The volume per atom of NaInS2 (R-3m) depends on the biaxial strain in the (0001) plane. The setting at which it reaches 20.9 Å³, within 0.1 Å³, is located here by calculations with PET-OMat-S+D3(BJ) in UPET. It should be understood that results can be obtained solely at -1.2, 0, +1.2 and +2.4 %.

The initial run is made at +2.4 %. It gives 21.2 Å³.
The next run uses 0 % and gives 20.5 Å³. This setting was chosen because the value so far was too high, and stretching a crystal usually gives it more volume.
A straight line through the last two runs reaches the target at about +1.4 %. The nearest available setting is +1.2 %, which gives 20.9 Å³.
This result agrees with the target of 20.9 Å³ within the tolerance, and the search ends after three runs.